The question addressed is at which biaxial strain in the (001) plane the volume per atom of SiGe (P2_1/m) comes to 21.159 Å³, within 0.060 Å³. It is answered with Tersoff calculations in LAMMPS. The available settings are limited to -2, -1, 0, +1 and +2 %.

The search is started at 0 %, where 21.274 Å³ is obtained.

The value obtained so far is too high. Since stretching a crystal usually gives it more volume, -1 % was run next, and 20.963 Å³ was obtained.

21.159 Å³ is bracketed by the results for -1 % and 0 %, two neighbouring settings, but neither result is within the tolerance, so no setting is found. The nearest result, 21.274 Å³, was obtained for 0 %. Interpolation along a straight line between the two gives about -0.4 %.